We searched for the biaxial strain in the (010) plane that brings the volume per atom of Cu2SiSe3 (Cc) to 20.032 Å³ within 0.030 Å³, using PBEsol in GPAW. The possible settings are -2.4, -1.6, -0.8 and 0 %, and no others.

First result: 20.413 Å³, at 0 %. So far the result is too high, and stretching a crystal usually gives it more volume. The search therefore moves to -0.8 %, with 20.216 Å³. A straight line through the last two runs reaches the target near -1.55 %. The nearest available setting, -1.6 %, gives 20.024 Å³. This lies close enough to the target of 20.032 Å³, and the search is complete after three runs.